# Strain along [001] under uniaxial stress needed for a given mean nearest-neighbour distance in FeCo2Pd3 (Pmm2)

This search varies the strain along [001] under uniaxial stress for FeCo2Pd3 (Pmm2). The target is a mean nearest-neighbour distance of 2.584 Å, give or take 0.001 Å. The calculations use MACE-MPA-0 in MACE. Runs are possible only at -1.5, -1, -0.5 and 0 %.

A run at -1.5 % comes first. It gives 2.575 Å. The value so far is too low. We know that stretching a crystal usually moves its atoms apart. This points to -0.5 % as the next setting. It gives 2.581 Å. Drawing a straight line through the last two results gives about 0.00 %. The nearest setting we can use is 0 %. There the value is 2.584 Å. This is close enough to the target of 2.584 Å. The search is complete.

Here are the runs described above, listed in the order made.

| strain (%) | mean nearest-neighbour distance (Å) |
|---|---|
| -1.5 | 2.575 |
| -0.5 | 2.581 |
| 0 | 2.584 |